For 11 crystals with the Heusler structure, the Debye temperature is not yet known. The crystal that reaches 504.9 K, within 10.0 K, is located by calculating the candidates successively with PET-OMat-S in UPET. Listed below is the mean nearest-neighbour distance of each candidate, as found in earlier calculations.

```
candidate  mean nearest-neighbour distance (Å)
TaAlFe2                                 2.5558
Zr2MnAl                                 2.8520
Ti2VPt                                  2.7017
KNa2P                                   3.1477
KNa2Bi                                  3.4553
Mn2MoSi                                 2.5030
KNa2As                                  3.2248
LiIn2Ir                                 2.8337
Al2FeRh                                 2.5421
KNa2Sb                                  3.3819
MnFe2Ge                                 2.4597
```

Earlier results for crystals with the Heusler structure show that those with a larger mean nearest-neighbour distance mostly have a lower Debye temperature. This guides the choice of candidates. The first calculation concerns KNa2Sb, and the result is 209.0 K. As the result falls short of the target, the next candidate should have a smaller mean nearest-neighbour distance. Ti2VPt, with 2.7017 Å, gives 316.5 K. This is too low, so a crystal with a smaller mean nearest-neighbour distance is taken next: MnFe2Ge, whose mean nearest-neighbour distance is 2.4597 Å. It gives 504.4 K. This crystal therefore meets the requirement, and the search ends.